Among 9 crystals with the cubic Laves structure that contain platinum, we look for a maximum zone-centre phonon frequency without LO shift of 393 cm⁻¹, with a tolerance of 3 cm⁻¹. The maximum zone-centre phonon frequency without LO shift is calculated with PET-OMAD-S in UPET 0.3.1, one crystal after another.

Earlier calculations give the bulk modulus for every candidate, as listed here.

| candidate | bulk modulus (GPa) |
|---|---|
| ScPt2 | 187.3 |
| CdPt2 | 183.3 |
| LaPt2 | 144.8 |
| Cu2Pt | 201.7 |
| InPt2 | 164.6 |
| MgPt2 | 171.8 |
| LiPt2 | 156.5 |
| NaPt2 | 137.7 |
| BaPt2 | 113.6 |

In earlier results for crystals with the cubic Laves structure that contain platinum, a higher bulk modulus usually came with a higher maximum zone-centre phonon frequency without LO shift. The search makes use of this. For CdPt2, the first candidate, the maximum zone-centre phonon frequency without LO shift is 264 cm⁻¹. This is too low, so we go to a crystal with a higher bulk modulus: Cu2Pt, whose bulk modulus is 201.7 GPa. It gives 394 cm⁻¹. This crystal is the one we were looking for.